Search for the share of Cl replaced by F that yields a specified volume per atom in NaCl (rock salt)

The aim is to identify the share of Cl replaced by F for which the volume per atom of NaCl (rock salt) equals 22.20 Å³ to within 0.50 Å³. This is addressed by calculations with VASP 6.6.1 at the PBEsol level. Only the settings 0, 25, 50, 75 and 100 % could be sampled in the runs.

Starting at 100 %, the calculation yields 12.39 Å³.

Since the value at the extreme setting used first was too low, the search was continued on the only remaining side, with 75 %. A value of 15.42 Å³ was obtained.

The last two runs define a straight line that meets the target near 19 %. The closest setting that can be used is 25 %, which gives 20.11 Å³.

The straight line through the two latest values crosses the target at roughly 3 %. Accordingly, 0 % is chosen as the nearest available setting, and 21.99 Å³ is obtained.

Since the deviation from 22.20 Å³ is within the tolerance, this setting was accepted and the search was terminated after four runs.